Among 12 crystals of space group P-3m1, the workflow seeks one with a minimum direct gap within 0.10 eV of 0.86 eV, calculating the minimum direct gap with r2SCAN+rVV10 in VASP 6.6.1 for one candidate at a time. The mean atomic mass of each candidate is already known:

```
candidate    mean atomic mass (u)
GaInSe2                      85.6
K2Al2Sb2O7                   37.5
Lu2Ge2O5                     63.9
GeBi4Te6S                   142.2
Ce2ZrO6                      51.9
Cs2Al2Sb2O7                  51.9
Pb2Bi2Se5                   136.4
ZrHfS4                       66.3
Rb2Al2Sb2O7                  44.6
In2Pb2Se5                   115.4
Sb2Te3                      125.3
Zr2SN2                       48.5
```

In earlier results on crystals of space group P-3m1, mean atomic masses and minimum direct gaps mostly move in opposite directions, a higher mean atomic mass going with a smaller minimum direct gap. The search relies on this.

1. First, Rb2Al2Sb2O7 is calculated. Its minimum direct gap is 3.99 eV.
2. This is too high, so the next candidate has a higher mean atomic mass: Pb2Bi2Se5, with 136.4 u. It gives 0.73 eV.
3. Linear estimate: mean atomic mass of about 132.7 u. Nearest remaining candidate: Sb2Te3 (125.3 u), giving 0.43 eV.
4. For Sb2Te3, the result moved the wrong way despite its mean atomic mass, so the rule of thumb is not exact. The search goes on. Since the value is too low, the next candidate is In2Pb2Se5, whose mean atomic mass is lower (115.4 u). Result: 0.74 eV.
5. This is too low, so the next candidate has a lower mean atomic mass: GaInSe2, with 85.6 u. It gives 0.92 eV.

The search stops here, since this crystal matches 0.86 eV.